The task in this exercise is to find the biaxial strain in the (110) plane that brings the density of La2ZnNiSb4 (P-4m2) to 7.49 g/cm³, to within 0.01 g/cm³, using SevenNet-0 as implemented in SevenNet. Calculations are available only at the following settings: -2.4, -1.6, -0.8 and 0 %.

The first run, at 0 %, gives 7.29 g/cm³. So far the result is too low. We know that stretching a crystal usually lowers its density. Following that, the next run uses -0.8 % and yields 7.36 g/cm³.

Drawing a straight line through the last two points gives an estimate of about -2.29 %. We run the nearest setting, -2.4 %, and get 7.49 g/cm³. We have reached the target of 7.49 g/cm³ within the tolerance, so we stop.